**Search among crystals that contain oxygen for a crystal with a given density**

Calculations with PBE in Quantum ESPRESSO 7.5 were run on one candidate at a time to find which of 11 crystals that contain oxygen had a density of 2.53 g/cm³, within 0.20 g/cm³.

The candidates and their known mean atomic mass were as follows.

| candidate | mean atomic mass (u) |
|---|---|
| MnCdO2 (Pmmm) | 49.8 |
| V3GaO6 (R3) | 31.9 |
| BaTiO3 (Pm) | 46.6 |
| BiSbO4 (Cmmm) | 65.8 |
| LuYV2O8 (I-4) | 41.1 |
| Ba2ScNbO6 (P4/mmm) | 50.9 |
| HfSiO4 (I4_1md) | 45.1 |
| SiPbO4 (F-43m) | 49.9 |
| ScTaO4 (P2/c) | 48.3 |
| BaTi3Pb2O9 (Cmmm) | 56.0 |
| ZrTi3O8 (C222) | 30.2 |

The choice was guided by earlier results for crystals that contain oxygen: in most of them, a higher mean atomic mass came with a higher density.

Ba2ScNbO6 was calculated first and gave 5.90 g/cm³. The result was above the target, so the next candidate had a lower mean atomic mass. This was V3GaO6 (31.9 u), which gave 2.53 g/cm³. With a result within the tolerance around the target of 2.53 g/cm³, this crystal was taken as the match after two runs.